Which of the crystals of space group R3 comes closest to the target volume per atom

Which of 9 crystals of space group R3 has a volume per atom of 11.12 Å³, within 0.40 Å³? To answer this, we calculated the volume per atom of the candidates one at a time, with r2SCAN in VASP 6.6.1.

The following table lists the candidates together with their mean atomic mass, known in advance.

| candidate | mean atomic mass (u) |
|---|---|
| CuAgAu4Sn6 | 139.30 |
| Co4Se5S3 | 60.56 |
| LuSc2AlO6 | 38.79 |
| Ru4SiPb3 | 131.75 |
| FeRuBi2O6 | 67.09 |
| LuAlGa2Se6 | 81.52 |
| Si13Sn | 34.56 |
| TiCd2SnO6 | 48.74 |
| AlCoBi2O6 | 59.99 |

Within crystals of space group R3, earlier results show the mean atomic mass and the volume per atom rising together for the most part, with a higher mean atomic mass mostly meaning a larger volume per atom, and this informed the order of the search.

Our starting point was TiCd2SnO6, for which the calculation gave 12.51 Å³. This is too high, so we turned next to a crystal with a lower mean atomic mass, namely LuSc2AlO6, whose mean atomic mass is 38.79 u. It gave 11.18 Å³. With this result the sought crystal had been found, and no further candidates were examined.